At which share of Ir replaced by Ru does the mean nearest-neighbour distance of Ir (fcc) come to 2.7253 Å, within 0.0020 Å? Calculations with PBE in VASP answer the question. The data set contains runs at 0, 25, 50, 75 and 100 % only.

A first run at 0 % returns 2.7380 Å.

A value that is too high at the outermost setting leaves only one direction open. The search therefore tries 25 % next and obtains 2.7252 Å.

That matches the target of 2.7253 Å within the tolerance, and the search ends after two runs.